Searching crystals of space group Pa-3 for a given minimum direct gap

We look among 12 crystals of space group Pa-3 for one whose minimum direct gap equals 2.773 eV to within 0.200 eV. Each candidate in turn receives a PBEsol calculation in VASP. The starting point is the volume per atom of each candidate, which earlier calculations supply as follows.

| candidate | volume per atom (Å³) |
|---|---|
| HfV2O7 | 17.43 |
| ZnSe2 | 20.28 |
| BaO2 | 18.50 |
| LuHO2 | 10.03 |
| AlAs | 20.95 |
| GeO2 | 8.72 |
| RuSe2 | 17.28 |
| SnSe2O6 | 15.57 |
| CdS2 | 20.73 |
| SiN2 | 7.31 |
| MgTe2 | 28.58 |
| TiO2 | 9.50 |

The choice of the next candidate follows a trend seen in earlier results for crystals of space group Pa-3: a larger volume per atom mostly comes with a smaller minimum direct gap.

1. The search starts with AlAs. Its minimum direct gap is 0.338 eV.
2. Since the result falls short of the target, the next candidate has a smaller volume per atom. We take LuHO2 (10.03 Å³) and find 4.577 eV.
3. A linear estimate from the last two results places the target near a volume per atom of 14.68 Å³. We take SnSe2O6, the closest of those left at 15.57 Å³, and obtain 2.920 eV.

The crystal therefore satisfies the condition, and the search stops here.